## Which of the crystals of space group P-4c2 has the wanted formation energy

The task is to find, among 10 crystals of space group P-4c2, one with a formation energy of -0.36 eV/atom, to within 0.03 eV/atom. Each candidate is calculated separately with PBEsol in VASP.

Earlier calculations give the volume per atom for every candidate, as listed below.

| candidate | volume per atom (Å³) |
|---|---|
| Ru2Ge3 | 15.062 |
| Os2Si3 | 13.977 |
| Ru2Si3 | 13.625 |
| Ru2Sn3 | 18.815 |
| Co2Sn3 | 17.497 |
| Co2Si3 | 11.845 |
| Co2Pb3 | 19.591 |
| Ga3Co2 | 13.223 |
| Fe2Si3 | 11.654 |
| Ru2Pb3 | 20.658 |

Earlier data on crystals of space group P-4c2 show a tendency that helps here. Those with a larger volume per atom mostly also have a higher formation energy, and the next candidate is chosen accordingly. The search starts with Ru2Si3, which gives -0.67 eV/atom. Since the result lies below the target, we turn to a crystal with a larger volume per atom. This is Co2Sn3, at 17.497 Å³, and it gives -0.03 eV/atom. A straight line through the last two results puts the target at a volume per atom of about 15.501 Å³. Of the candidates left, Ru2Ge3 comes nearest (15.062 Å³), and it gives -0.38 eV/atom. The search ends with this crystal, after three runs.